# Dependence of the density of B8PN7 (Pm) on strain along [010] under uniaxial stress

Calculations with PBEsol in VASP 6.6.1 were used to establish at which strain along [010] under uniaxial stress the density of B8PN7 (Pm) comes to 3.38 g/cm³, with a tolerance of 0.01 g/cm³. The runs are restricted to the settings -1.6, -0.8, 0, +0.8 and +1.6 %.

Starting at -0.8 % gave 3.44 g/cm³. As the result is too high and stretching a crystal usually lowers its density, the search was moved accordingly. With 0 %, 3.42 g/cm³ was obtained. A linear estimate from the last two results places the target near +1.60 %. The closest available setting is +1.6 %, which gave 3.38 g/cm³. With this result inside the tolerance, the search was concluded after three runs.